Which biaxial strain in the (001) plane gives ZnGeAs2 (I-42d) a volume per atom of 22.8 Å³, within 0.1 Å³? We find out by calculation with PBEsol in GPAW. Only the settings 0, +1.5, +3 and +4.5 % are open to us.

First run: at 0 %, the result is 22.4 Å³. At this point the value is too low. A known fact helps here: stretching a crystal usually gives it more volume. It points the search toward +3 %. The value for +3 % is 23.1 Å³. Draw a straight line through the last two results. It meets the target near +1.7 %. We run the nearest setting, +1.5 %, and get 22.8 Å³. The result is close enough to 22.8 Å³. The search is complete after three runs.